For ScAlBi2O6 (R3), the biaxial strain in the (0001) plane is varied until the density comes within 0.02 g/cm³ of 7.65 g/cm³. All runs use PBEsol in VASP. Runs are available only at 0, +1, +2 and +3 %.

The search starts at 0 %. The result there is 7.97 g/cm³. The last result was too high. The choice of the next setting follows from the fact that stretching a crystal usually lowers its density. That setting is +2 %. It yields 7.76 g/cm³.

A linear estimate from the last two runs puts the target near +3.0 %. The run is made at +3 %, the closest available setting. The result is 7.65 g/cm³. +3 % gives 7.65 g/cm³, which matches 7.65 g/cm³ within the tolerance. The search used three runs.